The target is a density of 6.56 g/cm³ for InAlN2 (R-3m), within 0.02 g/cm³. We calculate with PBEsol in VASP 6.6.1 to locate the biaxial strain in the (0001) plane that gives it. Runs are available at -1, 0, +1 and +2 % and at no other setting.

A first calculation at 0 % gives 6.76 g/cm³. The value so far is too high. Since stretching a crystal usually lowers its density, the search moves to +2 %, which gives 6.55 g/cm³. That meets the target of 6.56 g/cm³ within the tolerance, and the search stops after two runs.